### Choice of a crystal among films that contain titanium by electron affinity

Of 9 films that contain titanium, one is sought whose electron affinity comes to 3.550 eV, within 0.060 eV. Each candidate is calculated in turn with r2SCAN in the unnamed plane-wave code. The geometries used here had been relaxed with PBE.

The band gap of each candidate is known from earlier calculations and is listed below.

```
candidate        crystal structure    film  band gap (eV)
SrCaTi2O6(100)               I-42m   5.5 Å          3.553
TiGe(0001)                P6_3/mmc   7.6 Å          0.352
TiNbO4(100)                P-42_1m   9.5 Å          0.260
TiVO4(100)                  Pmn2_1   4.4 Å          0.301
CaTiTeO2(11-20)               P3m1   7.3 Å          1.027
TiWO5(100)                  Pmn2_1   7.6 Å          2.546
MgTiO3(11-20)                  R-3  10.2 Å          3.264
TiTaO4(110)                 I4_1md   9.5 Å          0.286
SrTiO3(100)                 I4/mcm  11.1 Å          2.894
```

Among films that contain titanium, a larger band gap has mostly gone with a smaller electron affinity in earlier results, and the search uses this as a guide.

The search starts with TiNbO4(100), which gives 4.608 eV.

Since the value lies above the target, TiWO5(100) is chosen next for its larger band gap of 2.546 eV. It yields 4.722 eV.

Against the rule of thumb, TiWO5(100) moved the result away from the target. The band gap alone does not decide the outcome. Since the value lies above the target, SrCaTi2O6(100) is chosen next for its larger band gap of 3.553 eV. It yields 2.299 eV.

A straight line through the two latest results gives about 3.033 eV for the band gap. The nearest candidate left, SrTiO3(100) at 2.894 eV, gives 3.582 eV.

The result lies within the tolerance, so this crystal is the one sought. The search took four runs.